We want the biaxial strain in the (0001) plane at which GaGe2SbTe5 (P3m1) has a mean nearest-neighbour distance of 2.917 Å, within 0.002 Å. To find it, runs are made with vdW-DF-C09 in SIESTA. Runs are possible at -2, -1, 0, +1 and +2 % and at no other settings.

The first run, at +1 %, gives 2.946 Å. The current value is too high. It is known that stretching a crystal usually moves its atoms apart, so the appropriate next step is 0 %, for which the value is 2.936 Å. Drawing a straight line through the last two results, we expect the target at about -1.9 %. The nearest setting we can use is -2 %. It gives 2.916 Å. Since this is close enough to 2.917 Å, the search ends at this point.

For reference, the runs are gathered below in the sequence in which they were performed.

```
strain (%)	mean nearest-neighbour distance (Å)
1	2.946
0	2.936
-2	2.916
```